This section searches 8 crystals of two elements for a minimum direct gap of 1.012 eV, with a tolerance of 0.090 eV. The minimum direct gap of each candidate is computed in turn with Quantum ESPRESSO at the PBEsol+U level. Structural relaxation had been carried out beforehand with PBE.

Known values of mean atomic mass for each candidate are given in the table.

| candidate | structure | mean atomic mass (u) |
|---|---|---|
| ZnO | rock salt | 40.7 |
| TiO2 | C2/m | 26.6 |
| TiO2 | P4_2/mnm | 26.6 |
| TiO2 | fluorite | 26.6 |
| ZnTe | wurtzite | 96.5 |
| CdTe | wurtzite | 120.0 |
| TiO2 | Pnma | 26.6 |
| TiO2 | I4_1/amd | 26.6 |

Among crystals of two elements, a higher mean atomic mass has mostly gone together with a smaller minimum direct gap in earlier results, and the choice was made accordingly.

1. CdTe is calculated first. Its minimum direct gap is 0.501 eV.
2. Because the result is too low, ZnTe is calculated next, as its mean atomic mass of 96.5 u is lower. It gives 1.070 eV.

With this result the search is complete: this crystal is the one required.